### Search for a target ionisation energy among films with (11-20) faces

The question is which of 11 films with (11-20) faces has an ionisation energy of 5.683 eV, within 0.070 eV. The ionisation energy is calculated with PBE in GPAW, one candidate at a time. The atomic positions and cell shapes had been optimized beforehand with PBEsol.

For each candidate, the band gap had already been calculated. These values are as follows.

| candidate | crystal structure | film | band gap (eV) |
|---|---|---|---|
| InAs(11-20) | wurtzite | 12.9 Å | 0.75 |
| MgSnO3(11-20) | R-3 | 7.9 Å | 1.32 |
| B3PN2(11-20) | P3m1 | 6.9 Å | 0.25 |
| Si5Sn(11-20) | P3m1 | 4.0 Å, H-capped | 2.16 |
| ZnHgSe2(11-20) | P3m1 | 4.1 Å | 2.19 |
| InAuTe2(11-20) | R3m | 6.8 Å | 0.32 |
| CdHgTeS(11-20) | P3m1 | 4.4 Å | 1.86 |
| MgZnS2(11-20) | R3m | 7.8 Å | 2.90 |
| SnPbTeSe(11-20) | R3m | 6.6 Å | 0.36 |
| Al2SbAs(11-20) | P3m1 | 8.4 Å | 1.35 |
| CaHfO2F2(11-20) | R3m | 7.4 Å | 4.16 |

Earlier results for films with (11-20) faces show that those with a larger band gap mostly have a higher ionisation energy, and this trend guided the choice.

The initial candidate, InAuTe2(11-20), has a calculated ionisation energy of 4.528 eV. Since the value falls short of the target, the next candidate is ZnHgSe2(11-20), whose band gap is larger at 2.19 eV. Its result is 5.701 eV. Its result meets the target of 5.683 eV within the tolerance, which identifies it as the crystal sought.